## A crystal with the wanted minimum direct gap, picked from films with (100) faces

We want a crystal with a minimum direct gap of 3.1 eV, within 0.1 eV, from a list of 11 films with (100) faces. Method: PBEsol, program: Quantum ESPRESSO 7.5, one candidate per run.

Below is the mean nearest-neighbour distance per candidate, as found in earlier calculations.

<table>
<tr><th>candidate</th><th>crystal structure</th><th>film</th><th>mean nearest-neighbour distance (Å)</th></tr>
<tr><td>Zn6Te5Se(100)</td><td>C2</td><td>6.4 Å</td><td>2.5242</td></tr>
<tr><td>TiO2(100)</td><td>Pbcn</td><td>4.5 Å</td><td>1.7851</td></tr>
<tr><td>Pb5TeSe2S2(100)</td><td>I4mm</td><td>6.5 Å</td><td>2.7384</td></tr>
<tr><td>LaClO(100)</td><td>P4/nmm</td><td>8.1 Å</td><td>2.5226</td></tr>
<tr><td>Cd3Hg2Se5(100)</td><td>I-4m2</td><td>4.3 Å</td><td>2.5692</td></tr>
<tr><td>Zn3SeS2(100)</td><td>Imm2</td><td>9.6 Å</td><td>2.3010</td></tr>
<tr><td>HgCdTe2(100)</td><td>Pmn2_1</td><td>9.2 Å</td><td>2.7694</td></tr>
<tr><td>Li2SnO3(100)</td><td>Cmc2_1</td><td>15.1 Å</td><td>1.9226</td></tr>
<tr><td>MgHg2Te2S(100)</td><td>Imm2</td><td>8.9 Å</td><td>2.6152</td></tr>
<tr><td>Sc2AlN3(100)</td><td>Cmc2_1</td><td>5.3 Å</td><td>1.9664</td></tr>
<tr><td>GaTlSe2(100)</td><td>I4/mcm</td><td>8.0 Å</td><td>2.6218</td></tr>
</table>

The choice is guided by earlier results for films with (100) faces, where a larger mean nearest-neighbour distance mostly came with a smaller minimum direct gap.

First candidate: Zn6Te5Se(100), with a minimum direct gap of 1.5 eV. Too low, so we chose Sc2AlN3(100), with a smaller mean nearest-neighbour distance of 1.9664 Å. It gives 0.9 eV. The result for Sc2AlN3(100) goes against the guide, so there is more at play than mean nearest-neighbour distance. We keep going. As the result lay below the target, TiO2(100) was taken next for its smaller mean nearest-neighbour distance of 1.7851 Å, and it gave 3.1 eV. That settles it: this is the crystal we were looking for.